Task: find the biaxial strain in the (0001) plane that brings the mean nearest-neighbour distance of SiPbC2 (P3m1) to 1.962 Å (tolerance 0.001 Å). Method: PBE, program: VASP. Admissible settings: -3, -2, -1 and 0 %. No intermediate values can be computed.

First run: 0 %, result 1.987 Å. The value so far is too high. Since stretching a crystal usually moves its atoms apart, the next run uses -1 %. It gives 1.978 Å. A line through the last two points meets the target at about -2.8 %. The run at -3 %, the nearest setting, yields 1.962 Å. This meets the target 1.962 Å within the tolerance. The search ends, having taken three runs.